The question here is which pressure brings the isotopically pure lattice thermal conductivity at 300 K of BeTe (zinc blende) to 184.2 W/(m K), within 0.6 W/(m K). I ran PBEsol in VASP 6.6.1 to find it. The available runs cover 0, 0.5, 1, 1.5 and 2 GPa and nothing in between.

My first calculation is at 2 GPa. It gives 187.3 W/(m K).

My first run used a setting at one end of the available range, and the value came out too high. That left only the settings on one side. I ran 1.5 GPa next, and it gave 186.8 W/(m K).

Right direction, but not far enough. At 1 GPa the result is 185.5 W/(m K).

From a straight line through the last two runs I expect the target near 0.50 GPa, so I go to 0.5 GPa, the closest available. The result is 182.4 W/(m K).

This search has no successful setting. Between the neighbouring settings 0.5 GPa and 1 GPa the result passes the target of 184.2 W/(m K), but neither run lands within the tolerance. I record 1 GPa, at 185.5 W/(m K), as the closest. A straight line between the two results crosses the target at about 0.79 GPa.